To find a crystal with a formation energy of −2.1924 eV/atom (within 0.0900 eV/atom) among 12 crystals that contain lithium, I ran PBEsol calculations in the unnamed code, one candidate after another. From earlier calculations, the mean nearest-neighbour distance of each candidate is as follows:

| candidate | mean nearest-neighbour distance (Å) |
|---|---|
| Li4HfCO6 (C2) | 1.6918 |
| Li2TmIn (Heusler) | 2.9750 |
| LiCuO (Cmme) | 1.8151 |
| Li4HN (I4_1/a) | 1.9261 |
| Ca2LiReO6 (Fm-3m) | 2.0389 |
| LiMg14Zr (Amm2) | 3.0833 |
| Li7Mg (P-6m2) | 3.0272 |
| LiCuHBr (P3m1) | 2.0285 |
| NaLi3Cu4O4 (Imm2) | 1.8887 |
| NaLiSe2 (P3m1) | 2.6507 |
| Li2Mg2BiAs (P2_1/m) | 2.7143 |
| Li5MoP2N (P4/mmm) | 2.1531 |

For crystals that contain lithium, previous results suggest that where the mean nearest-neighbour distance is larger, the formation energy is mostly higher too. I let that guide the search.

First up was LiCuHBr, at −0.3658 eV/atom. That is too high, so the next candidate had a smaller mean nearest-neighbour distance: Li4HfCO6, at 1.6918 Å. It gave −2.2348 eV/atom. So this is the crystal in question, and the search ended after two runs.